I searched for the biaxial strain in the (001) plane that gave Sr2MnO3 (C2/c) a volume per atom of 15.80 Å³ within 0.04 Å³, calculating each setting with r2SCAN in VASP. The set of settings open to calculation was -2, -1, 0, +1 and +2 %, and nothing else.

At 0 %, the first result was 15.64 Å³.

With the result too low, I used the fact that stretching a crystal usually gives it more volume to pick the side of the next step. +1 % gave 15.82 Å³. That was within the tolerance of the target, so the search stopped there.